The goal is a density of 3.49 g/cm³ for V2O5 (Pmmn), within 0.01 g/cm³. We change the pressure and calculate the density with r2SCAN+D3(BJ)-ATM, using the unnamed plane-wave code. Only the settings 0, 0.5, 1 and 2 GPa can be used for the runs.

At 0 GPa, the first run gives 3.45 g/cm³. With 1 GPa we get 3.52 g/cm³. We chose this setting because the last value was too low and pressure raises the density. A straight line through the last two runs reaches the target at about 0.57 GPa. The nearest available setting is 0.5 GPa. It gives 3.49 g/cm³. That meets the target of 3.49 g/cm³. No more runs are needed.

Here are all the runs, listed in the order in which they were done.

```
pressure (GPa)  density (g/cm³)
0                          3.45
1                          3.52
0.5                        3.49
```